Among 13 crystals that contain nitrogen, we look for a minimum direct gap of 3.9 eV, allowing 0.1 eV. Candidates are calculated one after another with HSE06@PBE in GPAW. The geometries used here come from earlier relaxations with PBE. Each candidate's mean atomic mass is already available, as shown below.

```
candidate   structure  mean atomic mass (u)
Al2GaN3         P-3m1                 27.62
InAlN2       I4_1/amd                 42.45
LuYGaN3          Imm2                 62.60
YAl2In3N6          Cm                 47.61
AlGa6N7          C2/m                 38.81
Si3N4           Fd-3m                 20.04
Li2HfN2         P-3m1                 44.08
Tl12Br8NF        P4/m                142.04
Zr5SiN8         F-43m                 42.59
Si3GeSn2N8         Pm                 36.17
AlN         rock salt                 20.49
AlIn5N6            R3                 57.09
Ga3AlN4          P3m1                 36.52
```

Among crystals that contain nitrogen, a higher mean atomic mass has mostly gone with a smaller minimum direct gap in earlier results. We use this to pick candidates.

We start with InAlN2, which gives 2.9 eV. The result is below the target. Next is AlN, with a lower mean atomic mass of 20.49 u, giving 6.8 eV. Drawing a straight line through the latest two results gives a mean atomic mass of about 36.82 u. We calculate Ga3AlN4 (36.52 u) and obtain 3.4 eV. Fitting a straight line to the last two results gives a mean atomic mass near 34.16 u. Running Si3GeSn2N8, at 36.17 u, yields 3.2 eV. The result for Si3GeSn2N8 moved away from the target, against the rule of thumb, so the mean atomic mass is not all that counts. We continue the search. Since the value falls short, we try Al2GaN3, whose mean atomic mass is lower at 27.62 u. It gives 3.9 eV. This is the crystal we were after, which completes the search.